Tuning the mean nearest-neighbour distance of Li2AuSn (F-43m) by pressure

For Li2AuSn (F-43m), the pressure is varied until the mean nearest-neighbour distance comes to 2.726 Å within 0.008 Å. Method: TPSS, program: VASP. Runs are possible only at the following settings: 0, 4, 8 and 16 GPa.

Starting at 0 GPa, a value of 2.818 Å is found. The value so far is too high. Since pressure usually brings the atoms closer together, the next setting was taken on the side this indicates: 4 GPa, which gave 2.764 Å. A straight line through the last two runs reaches the target at about 6.8 GPa. The nearest available setting, 8 GPa, gives 2.723 Å. This meets the target of 2.726 Å within the tolerance. No further runs were made.